Steering CdIBr (single layer) towards a target maximum zone-centre phonon frequency without LO shift through the biaxial strain in its plane

The question is simple: for which biaxial strain in its plane does the maximum zone-centre phonon frequency without LO shift of CdIBr (single layer) come to 150.2 cm⁻¹, within a margin of 0.4 cm⁻¹? Calculations with PBE in GPAW 26.7.0 supply the answer. The calculations can only be run at a fixed set of settings, however: -0.8, 0, +0.8 and +1.6 %.

At 0 %, the starting point, the result is 153.3 cm⁻¹. The result lies above the target. To learn which way to move, we need a second point, so the next run is at +1.6 %. It comes out at 147.5 cm⁻¹.

Drawing a straight line through the two most recent results puts the target near +0.86 %. We run at +0.8 %, the closest setting on offer, and get 150.4 cm⁻¹. That lies within the tolerance, and no further runs are needed.

The table below lists every calculation described above, in the order in which it was carried out.

```
strain (%)	max. phonon at Γ, no LO shift (cm⁻¹)
0	153.3
1.6	147.5
0.8	150.4
```